**How I picked one of the crystals of space group I4mm that contain oxygen for its transverse speed of sound**

Here the goal is a transverse speed of sound of 2.329 km/s, to within 0.070 km/s, among 12 crystals of space group I4mm that contain oxygen. I did the calculations one by one with MACE-MPA-0 in MACE. For each candidate I already had the mean atomic mass, shown in this table.

```
candidate   mean atomic mass (u)
KLi2CuO2                    24.8
Li6PbO5                     27.4
Sr3HfSnO7                   56.0
ZrNbPb2O6                   69.5
CaLaAlO4                    38.6
La3BiCl4O4                  69.3
LaSmCuO4                    59.5
ZrHfN2O                     62.7
ZrTi2N2O                    38.5
SmCuBiO4                    69.6
HfTiN2O                     54.1
YBiTeO2                     91.5
```

I chose the next candidate using a trend from earlier results: for crystals of space group I4mm that contain oxygen, a higher mean atomic mass mostly means a lower transverse speed of sound.

I began with Li6PbO5. Its transverse speed of sound comes out at 3.142 km/s. This is too high, so a crystal with a higher mean atomic mass is next: HfTiN2O, with 54.1 u. It gives 2.613 km/s. The straight line through the last two points hits the target around a mean atomic mass of 68.4 u. La3BiCl4O4 is closest among the rest, with 69.3 u, and gives 2.034 km/s. A linear estimate from the last two results gives a mean atomic mass of roughly 61.6 u, so I went with ZrHfN2O (62.7 u), the closest left, and got 2.284 km/s. So this crystal is the answer, after four runs.